At what biaxial strain in the (001) plane does the density of YScFe4 (F-43m) come to 6.99 g/cm³, within 0.01 g/cm³? Calculations with PBEsol in the unnamed code provide the answer. Only a fixed set of settings could be run, namely -1.5, -1, -0.5 and 0 %.

I began at 0 %, which gave 6.96 g/cm³.

It is known that stretching a crystal usually lowers its density. Because the current value was too low, this pointed to -0.5 % as the next setting, and the run there gave 6.99 g/cm³. This falls within the tolerance, and the search was complete.